The aim here is to find the strain along [010] under uniaxial stress at which Co2Rh (C2/m) has a density of 10.63 g/cm³, give or take 0.01 g/cm³, using calculations with PBEsol in VASP 6.6.1. Any answer has to come from a short list, since runs are available at -3, -2, -1 and 0 % and nowhere in between.

We begin at 0 %, which yields 10.55 g/cm³. At this point the value is too low. It is well established that stretching a crystal usually lowers its density, so −1 % is the sensible next step. It gives 10.59 g/cm³. If the last two results are joined by a straight line, the target lies at about −2.0 %. The nearest setting available, −2 %, gives 10.64 g/cm³. This falls within the tolerance of the target, and the search ends after three runs.